### Searching crystals that contain nitrogen for a given density

Which of these 13 crystals that contain nitrogen has a density of 7.8 g/cm³, within 0.3 g/cm³? We find out by calculating one candidate after another with rSCAN in VASP.

For each candidate we already have the mean atomic mass:

```
candidate,structure,mean atomic mass (u)
Hf2CN,R-3m,96
YInN2,P4/mmm,58
Sc3GaN4,Pmmm,33
Al3Ga3In2N8,Pm,39
Ga3In2Sb3N8,Pm,57
InN,NiAs type,64
YAl2N3,P-3m1,31
ScB3N4,P-43m,17
CrMo7N8,P3m1,52
NbMoN2,P6_3/mmc,54
WMoN2,Pmc2_1,77
LaSc6InN8,C2/m,40
AlMoN2,P3m1,38
```

Earlier results on crystals that contain nitrogen link the two properties. Where the mean atomic mass is higher, the density is mostly higher as well, and this guides which candidate to try.

WMoN2 first. Its density is 12.7 g/cm³. Too high, so we go to a lower mean atomic mass: LaSc6InN8 (40 u), which gives 5.3 g/cm³. On a straight line through the last two points, the target needs a mean atomic mass of roughly 52 u. Nearest among those left: CrMo7N8, at 52 u. It gives 8.8 g/cm³. So this is where the search stops. Going by the results so far and the rule we used to pick candidates, the crystal we want should have a mean atomic mass between 40 u and 52 u. None of the untried candidates falls in that range. The closest we got was CrMo7N8's, at 8.8 g/cm³.